Search over share of S replaced by Se for a chosen lattice parameter b in WMoS4 (single layer)

This section records a search for the share of S replaced by Se that brings the lattice parameter b of WMoS4 (single layer) to 5.520 Å, with a tolerance of 0.010 Å. All runs use PBE in GPAW 26.7.0. Calculations are available only at the following settings: 0, 25, 50, 75 and 100 %.

At 75 %, the first run yields 5.688 Å.

That exceeds the target, but one point alone does not indicate which way to go. A second run at 25 % gives 5.570 Å.

The last two runs, joined by a straight line, point to about 4 %. The nearest setting that can be used is 0 %, giving 5.519 Å.

This value is acceptable, being within the tolerance, and the search concludes with three runs in all.